Out of 10 films with (11-20) faces, which one has an ionisation energy of 3.9 eV, within 0.1 eV? We calculate ionisation energy one candidate at a time with vdW-DF-C09 in SIESTA. The structures themselves were relaxed beforehand with PBE. Earlier calculations give us the band gap for each candidate, listed here:

```
candidate          crystal structure    film  band gap (eV)
CrAuO2(11-20)                   R-3m   9.1 Å           0.20
Al2AsP(11-20)                   P3m1   9.9 Å           1.69
AlWN2(11-20)                    P3m1   6.0 Å           0.34
Li4CuAgSb2(11-20)                R3m   4.6 Å           0.52
Al2Ga3As5(11-20)                 R3m   8.1 Å           1.15
GeSnTeSe(11-20)                  R3m   6.4 Å           0.64
AlInSbAs(11-20)                 P3m1  10.9 Å           0.83
ScGaN2(11-20)                   P3m1   6.8 Å           1.98
MgZnCdO3(11-20)                 P3m1   8.4 Å           1.20
TiSiC2(11-20)                   P3m1   8.0 Å           0.66
```

For films with (11-20) faces, a larger band gap has mostly gone with a higher ionisation energy in earlier results, so that's a useful guide here.

Our first calculation is for AlInSbAs(11-20), and it gives 4.9 eV. Too high. Next is AlWN2(11-20), whose band gap is smaller at 0.34 eV, and it gives 3.9 eV. This one meets the target of 3.9 eV within the tolerance, which makes it the crystal we were after.